Calculations with r2SCAN+D3(BJ) in the unnamed code are used to find out at which pressure the density of Nb2W2Se7S (P3m1) equals 7.523 g/cm³, to within 0.050 g/cm³. Calculations are possible at 0, 2, 4 and 8 GPa. Settings in between these values are not covered.

The first run, at 8 GPa, gives 8.437 g/cm³.

The next setting follows from the fact that pressure raises the density. Since the value so far is too high, the run is made at 2 GPa, and the result is 7.828 g/cm³.

A linear estimate from the last two results places the target near −1.0 GPa. The next run is therefore at 0 GPa, the closest setting available, and it gives 7.530 g/cm³.

That is close enough to the target of 7.523 g/cm³, and the search stops after three runs.